What we set out to find was the biaxial strain in the (0001) plane that brought the mean nearest-neighbour distance of SnS2 (CdI2 type) to 2.5645 Å within 0.0010 Å, using PBE+D3(BJ) calculations in ABINIT 10.8.3. Only the settings -3, -2, -1 and 0 % are admissible for the calculations.

At 0 %, the starting point, the calculation gave 2.5849 Å. Since stretching a crystal usually moves its atoms apart, and our value was too high, we went to -1 % next. It came out at 2.5749 Å.

The linear estimate from the last two runs put the target at about -2.0 %, so we went to -2 %, the nearest available setting. That gave 2.5651 Å. That was within the tolerance, so we stopped there.